The aim is to find the strain along [001] under uniaxial stress that brings the minimum direct gap of AlIn2SbAs2 (Imm2) to 1.16 eV, within a tolerance of 0.01 eV. The calculations are carried out with TASK in GPAW 26.7.0. Prior to these calculations, all structures had been relaxed using LDA. Calculations could be carried out only at the following settings: -2, -1, 0, +1 and +2 %.

The first run, at +2 %, gave 1.08 eV. Because the first run was made at the extreme setting and its result was too low, the search can proceed in one direction only. The run at +1 % followed and gave 1.14 eV. The direction was correct but the step too small. Continuing to 0 % gave 1.19 eV. The target of 1.16 eV is bracketed by the results for 0 % and +1 %, which are neighbours among the available settings. Both miss the tolerance, so no setting is accepted. The result for +1 % is the closest, at 1.14 eV. By linear interpolation the target would be reached at about +0.6 %.